We look for the biaxial strain in the (110) plane that brings the in-plane stress of ZrHfPb2O6 (P4mm) to 3.872 GPa, allowing a deviation of 0.400 GPa. Each run uses SevenNet-l3i5+D3(BJ) in SevenNet 0.13.0. The available settings are -1.6, -0.8, +0.8 and +1.6 %, and no other values can be run.

The search begins with a run at -0.8 %, which gives -2.271 GPa. The value so far is too low. Since more stretching needs more tensile stress, the next setting to try is +0.8 %, which gives 1.972 GPa. The linear estimate from the last two runs is about +1.52 %. The closest setting we can use is +1.6 %, and there the result is 3.680 GPa. The search is therefore complete after three runs, with the result within the tolerance.

To close, the runs are gathered in one table, kept in the order in which they were made.

| strain (%) | in-plane stress (GPa) |
|---|---|
| -0.8 | -2.271 |
| 0.8 | 1.972 |
| 1.6 | 3.680 |